The task is to find a maximum zone-centre phonon frequency without LO shift of 135.4 cm⁻¹, within 30.0 cm⁻¹, among 11 crystals that contain tungsten. Candidates are calculated one at a time using r2SCAN in VASP 6.6.1.

The following table gives the known mean atomic mass for all candidates.

```
candidate        mean atomic mass (u)
TaAl6W (P4/mmm)                 65.84
W3Mo (Fm-3m)                   161.87
RhW (P4/mmm)                   143.38
WO3 (P6/mmm)                    57.96
AlWS4 (Cmmm)                    56.51
WPb2 (P6_222)                  199.41
WSiGe (P3_212)                  94.85
WMo (Cmmm)                     139.90
HfWC (P3m1)                    124.78
WMo2 (Fmmm)                    125.25
AlWO4 (Cmmm)                    45.80
```

Among crystals that contain tungsten, a higher mean atomic mass has mostly gone with a lower maximum zone-centre phonon frequency without LO shift in earlier results, and the search uses this as a guide.

First, WO3: the result is 988.9 cm⁻¹.

To bring the value down, the next candidate has a higher mean atomic mass. This is WPb2 at 199.41 u, giving 153.5 cm⁻¹.

This is within the tolerance, so this crystal is the one sought.